The mean nearest-neighbour distance of Zr3Ti3Hg2 (R32) as a function of biaxial strain in the (10-10) plane, with a search for a target value

At which biaxial strain in the (10-10) plane does the mean nearest-neighbour distance of Zr3Ti3Hg2 (R32) reach 2.7263 Å, within 0.0020 Å? I answer this with LDA calculations in VASP 6.6.1. Only the settings -1, 0, +1 and +2 % can be calculated here.

I start at −1 %, which gives 2.6946 Å. So far the result is too low, and stretching a crystal usually moves its atoms apart. I therefore tried +1 % next and got 2.7192 Å. A straight line through the last two runs reaches the target at about +1.6 %. The nearest available setting is +2 %, which gives 2.7272 Å. With 2.7272 Å at +2 %, the search ends after three runs.